The aim here is to find which of 13 films with (10-10) faces has an ionisation energy of 4.629 eV within 0.100 eV, calculating the ionisation energy with PBEsol in the unnamed plane-wave code for one candidate at a time. Previous calculations supply the band gap for all candidates, listed in the table that follows.

| candidate | crystal structure | film | band gap (eV) |
|---|---|---|---|
| K2TiF6(10-10) | P-3m1 | 14.8 Å | 4.96 |
| AlN(10-10) | wurtzite | 10.8 Å | 2.69 |
| PbSnS2(10-10) | R-3m | 5.9 Å | 0.45 |
| Cs5RbCl6(10-10) | P-3m1 | 12.6 Å | 3.29 |
| Mg2SnS3(10-10) | P-3m1 | 9.8 Å | 0.89 |
| ZrHfC2(10-10) | R-3m | 3.8 Å | 0.38 |
| MgTe(10-10) | NiAs type | 14.5 Å | 1.28 |
| LiAgCl2(10-10) | R-3m | 8.6 Å | 1.86 |
| SiSn(10-10) | wurtzite | 7.3 Å, H-capped | 0.92 |
| SiC(10-10) | P6_3mc | 5.3 Å, H-capped | 3.04 |
| Mg2Zn3CdO6(10-10) | P31m | 9.9 Å | 1.57 |
| ZnSnF6(10-10) | R-3 | 6.0 Å | 2.51 |
| Al3GaIn2N6(10-10) | – | 9 Å, In at the surface | 1.19 |

Earlier results for films with (10-10) faces show that those with a larger band gap mostly have a higher ionisation energy, and this guided the choice of candidates.

1. For Mg2Zn3CdO6(10-10), the first candidate, the calculated ionisation energy is 5.778 eV.
2. The value is too high, which points to a crystal with a smaller band gap, and PbSnS2(10-10), whose band gap is 0.45 eV, yields 4.503 eV.
3. Being too low, the result leads to Mg2SnS3(10-10), a candidate with a larger band gap of 0.89 eV. Its calculation gives 4.242 eV.
4. The value for Mg2SnS3(10-10) runs counter to the rule of thumb and moves away from the target, so the band gap alone does not settle the matter, and the search continues. To raise the value, the search moves to a larger band gap and takes MgTe(10-10) (1.28 eV), which gives 5.672 eV.
5. Drawing a straight line through the last two points gives a band gap of roughly 1.00 eV for the target, and the nearest remaining candidate, SiSn(10-10) (0.92 eV), yields 4.564 eV.

The value is close enough to 4.629 eV to identify this crystal as the one sought, after five runs.